Wanted is the share of P replaced by Ge at which the distance to the site's neighbours of AlBP2 (C2/m) comes to 2.0430 Å, give or take 0.0010 Å. The answer comes from calculations with PBEsol in GPAW 26.7.0. The available settings are limited to 0, 6.25, 12.5 and 25 %.

The search begins at 0 %, which gives 1.9329 Å. At the extreme setting of the first run, the value is too low. This leaves settings on one side only. The search moves to 12.5 %. It gives 2.0462 Å. The target lies between the results at 0 % and 12.5 %. So the next run is at 6.25 %, between them. It gives 2.0413 Å. The results for 6.25 % and 12.5 % lie on either side of 2.0430 Å. These are neighbouring settings. Neither falls within the tolerance. The closer result comes from 6.25 %: 2.0413 Å. A straight line between them would reach 2.0430 Å near 8.4 %.